## Screening crystals that contain lanthanum for a target minimum direct gap

This search covers 14 crystals that contain lanthanum. The aim is a minimum direct gap of 4.9 eV, with a tolerance of 0.2 eV, and the minimum direct gap is computed with r2SCAN+rVV10 in the unnamed plane-wave code for one candidate at a time. For each candidate we already know the mean atomic mass, as shown below.

| candidate | structure | mean atomic mass (u) |
|---|---|---|
| LaGaIn2O6 | R3 | 53.4 |
| Ba2LaTaO6 | R-3 | 69.1 |
| LaSc2GaO6 | R3 | 39.5 |
| LaYTa2S8 | Cm | 70.5 |
| LaY4N5 | R-3m | 56.5 |
| LaAgO2 | R-3m | 69.7 |
| La2HfPbO6 | R-3 | 76.0 |
| LaScTa2S8 | Cm | 66.9 |
| La2O3 | R-3c | 65.2 |
| La2Si2O7 | Fd-3m | 40.5 |
| LaBiTe2O | P4/nmm | 123.8 |
| KLaSn2O6 | P4/mmm | 51.1 |
| LaLuTa2S8 | Cm | 77.7 |
| La4TeSO4 | Cmmm | 77.9 |

Among crystals that contain lanthanum, a higher mean atomic mass has mostly gone together with a smaller minimum direct gap in earlier results. That trend helps decide which candidate to try next.

For the first candidate, LaGaIn2O6, the result is 2.8 eV.

This falls short of the target. A candidate with a lower mean atomic mass is needed, and LaSc2GaO6, with a mean atomic mass of 39.5 u, gives 4.9 eV.

The result lies close enough to 4.9 eV, which makes this crystal the one we wanted. The search ended after two runs.